Target: a Drude plasma energy of 8.930 eV for SnAs (rock salt), within 0.006 eV. Variable: strain along [001] under uniaxial stress. Method: PBEsol in the unnamed code. The available settings are limited to -1, 0, +1 and +2 %.

First run, at 0 %: 8.870 eV.
Below target, direction not yet known. A second run at -1 % yields 8.933 eV.
The target is 8.930 eV, and this result is within tolerance. The search ends after two runs.